I ask which of 10 elemental crystals has an elastic constant C13 of 69.2 GPa, within 8.0 GPa, and calculate the elastic constant C13 one candidate at a time with r2SCAN in VASP. The volume per atom of each candidate is known from earlier calculations and is listed in the table below.

```
candidate  structure  volume per atom (Å³)
Cu               hcp                11.498
In            P6/mmm                26.991
Ir               hcp                14.353
Os               hcp                14.045
Hf               hcp                22.235
Cd            I4/mmm                22.254
Ni               hcp                10.538
Au            I4/mmm                17.762
Re               hcp                14.703
Si          I4_1/amd                15.209
```

Since earlier results for elemental crystals mostly pair a larger volume per atom with a lower elastic constant C13, I use the volume per atom to pick which candidate to try.

I start with Ir, whose elastic constant C13 comes out as 255.0 GPa. The result exceeds the target. I therefore choose In, whose volume per atom is larger at 26.991 Å³, and obtain 13.7 GPa. Drawing a straight line through the two most recent results, I place the target at a volume per atom of about 24.084 Å³. Among those left, Cd (22.254 Å³) lies nearest and gives 41.3 GPa. Following a straight line through the last two results, the target should lie near a volume per atom of 17.466 Å³. The closest remaining candidate, Au at 17.762 Å³, gives 145.7 GPa. A straight line through the last two results puts the target at a volume per atom of about 21.054 Å³. Of the remaining candidates, Hf (22.235 Å³) comes closest and gives 67.5 GPa. The value agrees with 69.2 GPa within the tolerance, so this crystal is the answer to the search.